Search for the share of Cl replaced by I that gives Ca6As2Br3Cl3 (P-4m2) a target formation energy

At which share of Cl replaced by I does Ca6As2Br3Cl3 (P-4m2) have a formation energy of -1.781 eV/atom? A deviation of up to 0.020 eV/atom is accepted. The search uses SevenNet-l3i5 calculations run in SevenNet 0.13.0. Calculations can be performed at 0, 33.3, 66.7 and 100 % and at no other setting.

The first setting is 0 %. It yields -1.930 eV/atom. Step one took the extreme setting. The value came out too low. This leaves settings on a single side. 66.7 % is chosen next. The result is -1.745 eV/atom.

The target is enclosed by the runs at 0 % and 66.7 %. The next run is placed at 33.3 %. The result is -1.835 eV/atom. The search ends without a match. The target, -1.781 eV/atom, falls between the results for 33.3 % and 66.7 %. These two settings are adjacent. Neither lies within the tolerance. The best result is -1.745 eV/atom, obtained with 66.7 %. Interpolating linearly gives about 53 %.

The table below lists all runs described above, in the order in which they were made.

\begin{tabular}{lr}
\hline
share replaced (\%) & formation energy (eV/atom) \\
\hline
0 & -1.930 \\
66.7 & -1.745 \\
33.3 & -1.835 \\
\hline
\end{tabular}